Searching crystals that contain tantalum for a chosen elastic constant C11

We have 12 crystals that contain tantalum. We want one whose elastic constant C11 is 346.97 GPa, give or take 10.00 GPa. Candidates are calculated one by one with SevenNet-l3i5 in SevenNet.

We start from known values. Earlier calculations give the volume per atom listed here for each candidate.

| candidate | structure | volume per atom (Å³) |
|---|---|---|
| TaIn6Mo | P4/mmm | 20.67 |
| Ta2WCN2 | P3m1 | 10.79 |
| TaCuAg2Te4 | P-42m | 32.51 |
| MgTaInC | P-6m2 | 16.75 |
| TaCr2MoCN3 | P3m1 | 9.79 |
| Na2TaZnO4 | P-6m2 | 14.44 |
| TaV2MoCN3 | P3m1 | 9.91 |
| Ta2Mo2CN | I-4m2 | 13.06 |
| HfTaNbSi3 | I4mm | 17.84 |
| Ta3Mo3C2N | P3 | 13.18 |
| TaCo2Ir | P4/mmm | 13.25 |
| CaTaNO2 | P4/mmm | 13.08 |

Earlier work on crystals that contain tantalum helps here. In those crystals, the elastic constant C11 mostly falls as the volume per atom rises. So we pick candidates accordingly.

The first candidate is TaV2MoCN3. Its elastic constant C11 comes out at 415.74 GPa. A larger volume per atom should bring the value down. So we try Ta2Mo2CN, at 13.06 Å³. The result is 477.03 GPa. Ta2Mo2CN does not follow the rule of thumb. Its result is further from the target. Other things besides the volume per atom matter, so we press on. A larger volume per atom should bring the value down. So we try HfTaNbSi3, at 17.84 Å³. The result is 219.82 GPa. Drawing a straight line through the last two results suggests a volume per atom of about 15.48 Å³. Next is Na2TaZnO4, which comes nearest with 14.44 Å³. It returns 138.68 GPa. This goes the wrong way. Na2TaZnO4 breaks the rule of thumb, which shows that the volume per atom alone does not decide. The search continues. A smaller volume per atom should bring the value up. So we try CaTaNO2, at 13.08 Å³. The result is 422.82 GPa. That is too high. So we pick a crystal with a larger volume per atom: TaCo2Ir, whose volume per atom is 13.25 Å³. It gives 342.19 GPa. This crystal meets the target of 346.97 GPa. The search is complete.